Picking out a crystal with the right maximum zone-centre phonon frequency without LO shift from crystals of four elements

Our goal is a crystal with a maximum zone-centre phonon frequency without LO shift of 135 cm⁻¹, within 20 cm⁻¹, chosen from 12 crystals of four elements. The calculations use PET-OMAD-S in UPET, and we run them for one candidate at a time.

Before we start, it helps to look at the known mean atomic mass of each candidate, listed below.

| candidate | mean atomic mass (u) |
|---|---|
| Sc4Al3GaN8 (Pm) | 28 |
| Al2InAsP2 (P3m1) | 51 |
| Al4SbAs2N (Pmm2) | 49 |
| HfTi5CN5 (P3m1) | 42 |
| YScAl2N4 (C2/m) | 30 |
| NbW2CN2 (Amm2) | 83 |
| Mo2TeSO12 (I4mm) | 34 |
| AlIn2Sb2P (P3m1) | 89 |
| LaScGaN3 (I4mm) | 49 |
| Y6AlInN8 (P-42m) | 49 |
| SnPb6Te6Se (R3m) | 158 |
| HfTi3C2N2 (Pmm2) | 47 |

Let us use what is already known about crystals of four elements. For these crystals, earlier results show that a higher mean atomic mass mostly comes with a lower maximum zone-centre phonon frequency without LO shift, and this helps us decide which candidate to try. To begin, we calculate HfTi3C2N2 and obtain a maximum zone-centre phonon frequency without LO shift of 700 cm⁻¹. Since the value exceeds the target, the next candidate should have a higher mean atomic mass. The calculation for SnPb6Te6Se, whose mean atomic mass is 158 u, gives 133 cm⁻¹. This falls within the tolerance, so the search is complete after two runs, and this crystal is our answer.